# Crystals of space group Cmmm: looking for a chosen mean nearest-neighbour distance

Among 13 crystals of space group Cmmm, we want one whose mean nearest-neighbour distance comes to 2.0102 Å, within 0.0300 Å. Calculations run one candidate at a time with PBEsol in the unnamed plane-wave code. The following table gives the known mean atomic mass of each candidate.

| candidate | mean atomic mass (u) |
|---|---|
| ZrTi3O8 | 30.23 |
| TiTa3 | 147.68 |
| W2MoS9 | 62.68 |
| GaIn3P4 | 67.26 |
| Li2CoCl4 | 30.66 |
| TaNF | 71.32 |
| TaNbAl10Pt4 | 82.75 |
| Co3Ir | 92.25 |
| Ta2SiGe | 115.65 |
| Al3Cu5 | 49.83 |
| Cd2NiH4 | 41.08 |
| Al3Ag5 | 77.54 |
| V4C3 | 34.26 |

In earlier results for crystals of space group Cmmm, the ones whose mean atomic mass is higher mostly have a mean nearest-neighbour distance that is larger, so the mean atomic mass is a useful guide here. First up is GaIn3P4, with a mean nearest-neighbour distance of 2.6442 Å. The result is too high, so the next mean atomic mass should be lower. ZrTi3O8 has 30.23 u. It gives 1.9591 Å. A linear estimate based on the last two results gives a mean atomic mass of roughly 32.99 u. Among those left, V4C3 is closest at 34.26 u. Its result is 2.0032 Å. That matches the target of 2.0102 Å, and the search ends after three runs.